Calculations with PBEsol in GPAW 26.7.0 are used to find which of 13 crystals that contain tin reaches a volume per atom of 26.3 Å³, within 0.6 Å³. We go through the candidates one by one.

The table below gives the mean atomic mass of each candidate, which is known in advance.

| candidate | mean atomic mass (u) |
|---|---|
| Si3Sn (Fmm2) | 51 |
| SrLiSn (P6_3/mmc) | 71 |
| GeSn6C (Pm) | 100 |
| AgSnPb (Fmmm) | 145 |
| SrSnO3 (R-3) | 51 |
| ZrTiSnPbO6 (Imm2) | 56 |
| SnPb4Se4S (C2/m) | 130 |
| Ca2SnO4 (Pbam) | 38 |
| CaLaSn6 (P4/mmm) | 111 |
| Si10Ge5Sn (P1) | 48 |
| LaSn2O6 (I-42m) | 52 |
| MgSnO3 (cubic perovskite) | 38 |
| SiGe6Sn5 (P3m1) | 88 |

We can make use of earlier results for crystals that contain tin. In those, the mean atomic mass and the volume per atom mostly rise together, so a higher mean atomic mass points to a larger volume per atom. The first candidate is LaSn2O6, which gives 14.3 Å³. That is too low, so next we pick a crystal with a higher mean atomic mass: CaLaSn6, at 111 u. It gives 26.0 Å³. We are now within the tolerance, so this is the crystal the search was meant to find.